To find the biaxial strain in the (001) plane at which ScAlN2 (P-4m2) attains a longitudinal speed of sound of 8.443 km/s, within 0.005 km/s, we performed a series of PBEsol calculations with Quantum ESPRESSO. Since runs are possible only at -2.4, -1.6, -0.8 and 0 %, the answer is restricted to these values.

The first calculation, at 0 %, gives 8.553 km/s. With the first run at the edge of the range giving too high a value, the search could continue in one direction only, and the run at -1.6 % then gave 8.511 km/s. The direction of the last step was correct, but its size was insufficient. A run further along, at -2.4 %, gives 8.444 km/s. The result is thus within the tolerance, and the search concluded after three runs in total.